A search of crystals that contain oxygen for a chosen minimum direct gap

This entry searches 10 crystals that contain oxygen for one whose minimum direct gap is 5.82 eV to within 0.10 eV. Candidates are calculated one after another with HSE06, using VASP 6.6.1.

The following table gives, for each candidate, the formation energy obtained in earlier calculations.

```
candidate            formation energy (eV/atom)
ScTaO4 (P2/c)                            -3.377
Cs2Rb2Br2O (I4/mmm)                      -1.480
TiSiO4 (P2_1)                            -3.068
LiNbO3 (R3c)                             -2.720
BaCu2O2 (I4_1/amd)                       -1.458
Cd4SiGeO8 (P2/m)                         -1.536
Sr2TaAlO6 (Fm-3m)                        -3.211
Sc3In3WO12 (R3)                          -2.590
Zn2GaNO2 (Cmc2_1)                        -1.225
In2CdO4 (spinel)                         -1.537
```

Among crystals that contain oxygen, a higher formation energy has generally gone together with a smaller minimum direct gap in earlier results, which helps to decide which candidate to try.

The crystal Cs2Rb2Br2O comes first, and its minimum direct gap turns out to be 1.49 eV. The value is too low, which points to a lower formation energy. The next choice, ScTaO4 at -3.377 eV/atom, yields 5.79 eV. This result lies within the tolerance, and the crystal is the one sought.